This search targets a lattice parameter b of 15.85 Å, within 0.01 Å, for W2MoS6O3 (Cmmm), varying the pressure. All runs use PBE in SIESTA. Runs can be performed at 0, 1, 2 and 3 GPa, and at no other setting.

Starting at 0 GPa, the calculation returns 15.94 Å.

It is known that pressure usually shortens the lattice parameters. As the value was too high, the search moved to 1 GPa, and the result was 15.87 Å.

Moving further in the same direction, the next run at 3 GPa gives 15.74 Å, since the last step was not sufficient.

Since the results at 1 GPa and 3 GPa bracket the target, a run is made at 2 GPa, which lies between them. It gives 15.80 Å.

Neither 1 GPa nor 2 GPa gives a result within the tolerance of the target value, although the target of 15.85 Å lies between their results and no setting lies between them. The best available result is 15.87 Å, at 1 GPa. By linear interpolation, the target would be reached near 1.3 GPa.